The task is to pick from 15 crystals of four elements one whose mean nearest-neighbour distance is 2.272 Å, to within 0.030 Å. I run PBE calculations in SIESTA for one candidate after another. The mean atomic mass of each candidate is already known and listed below.

| candidate | structure | mean atomic mass (u) |
|---|---|---|
| SrZr3Pb2O9 | P4/mmm | 61 |
| HfNbPb2O6 | P4/mmm | 78 |
| Al2GaInSe6 | R3 | 71 |
| ScTiBi2O6 | R3 | 61 |
| Cs2SrV4O12 | P4/mmm | 39 |
| La2CuPdSi4 | Amm2 | 70 |
| TiAlSb2O6 | Pmm2 | 41 |
| AlGa2InO6 | R3 | 38 |
| NbRuPb2O6 | P4/mmm | 70 |
| Pt3IrSi2Ge2 | Pm | 122 |
| Si8GeSnPb2 | Cm | 69 |
| NaZn2TlF6 | Pmm2 | 47 |
| AlGa4InN6 | Cm | 42 |
| MgScGaC2 | P-4m2 | 33 |
| Ba2LaNbS6 | C2/m | 70 |

Among crystals of four elements, a higher mean atomic mass has mostly gone with a larger mean nearest-neighbour distance in earlier results, and this guides my choice.

I start with La2CuPdSi4, whose mean nearest-neighbour distance comes out as 2.635 Å.

Too high. I move to a lower mean atomic mass and choose AlGa2InO6 (38 u), which gives 1.963 Å.

The straight line through the last two results crosses the target at a mean atomic mass of about 53 u. I therefore calculate NaZn2TlF6 (47 u), which gives 2.183 Å.

The result is below the target. Next I try SrZr3Pb2O9, whose mean atomic mass is higher (61 u), and obtain 2.262 Å.

That matches the target of 2.272 Å within the tolerance, so I stop here.